### Candidates among crystals of space group I-42d for a required band gap

A band gap of 2.434 eV, within 0.070 eV, was sought among 9 crystals of space group I-42d by calculating one candidate at a time with HSEsol in VASP 6.6.1. The geometries were taken from an earlier relaxation with PBE. The mean atomic mass of each candidate is already known and is listed below.

| candidate | mean atomic mass (u) |
|---|---|
| AgInTe2 | 119.5 |
| GaCuS2 | 49.3 |
| LiInTe2 | 94.2 |
| AlCuTe2 | 86.4 |
| ZnSnP2 | 61.5 |
| AlCuS2 | 38.7 |
| InCuTe2 | 108.4 |
| LiGaTe2 | 83.0 |
| GaCuSe2 | 72.8 |

The selection was guided by earlier results for crystals of space group I-42d, in which a higher mean atomic mass is mostly accompanied by a smaller band gap.

The calculation for InCuTe2, taken first, gave 0.680 eV. Too low a result led to the choice of a crystal with a lower mean atomic mass, namely GaCuS2 (49.3 u), which yielded 1.888 eV. A crystal with a lower mean atomic mass was needed after this low value, and AlCuS2, at 38.7 u, was calculated, giving 2.919 eV. The search for a crystal with a target of 2.434 eV ended without success. It was inferred from the results and from the guiding rule that the mean atomic mass of such a crystal should lie between 38.7 u and 49.3 u. No untried candidate was available in this range, and the closest result recorded was AlCuS2's, at 2.919 eV.